Runs with r2SCAN in VASP are to find the pressure at which the mean nearest-neighbour distance of SrSnO3 (Imma) is 2.1368 Å, within 0.0020 Å. Runs are possible only at 0, 2.5, 5, 7.5 and 10 GPa.

At 0 GPa the result is 2.1486 Å. So far the value is too high. It is known that pressure usually brings the atoms closer together, so the next run uses 5 GPa and gives 2.1277 Å. A straight line through the last two runs reaches the target near 2.8 GPa. The nearest available setting is 2.5 GPa, which gives 2.1378 Å. This is within tolerance, and the search ends after three runs.